Among 12 crystals that contain cadmium, one with an electronic permittivity of 6.290 to within 0.100 was sought. Candidates were calculated one at a time with r2SCAN+D3(BJ) in the unnamed code. From earlier calculations, the band gap is already known for every candidate. These values are collected below.

```
candidate         band gap (eV)
CdCN2 (R-3m)               2.83
HfCdO3 (R-3)               3.63
Cd2SiGeN4 (I-4)            1.76
Zn3CdTe4 (Pm)              1.57
MgZnCd2Se4 (I-4)           1.79
CdTiO3 (R3c)               3.05
Mg2ZnCdTe4 (Pm)            2.07
CdS (P6_3mc)               1.61
MgZnCd2Te4 (I-4)           1.80
Zn4CdSe4S (Imm2)           1.71
Mg4CdSe4S (Imm2)           2.78
CdP2 (Pna2_1)              1.62
```

In earlier results for crystals that contain cadmium, a larger band gap usually came with a lower electronic permittivity. Candidates were selected with this in mind.

To begin, MgZnCd2Se4 is taken, giving an electronic permittivity of 5.765. Since the value falls short, a candidate with a smaller band gap comes next. That is Zn3CdTe4 (1.57 eV), which gives 7.588. From a straight line through the two most recent results, the target corresponds to a band gap of roughly 1.73 eV. The nearest remaining candidate, Zn4CdSe4S (1.71 eV), gives 6.232. This crystal is therefore the one sought, and the search ends here.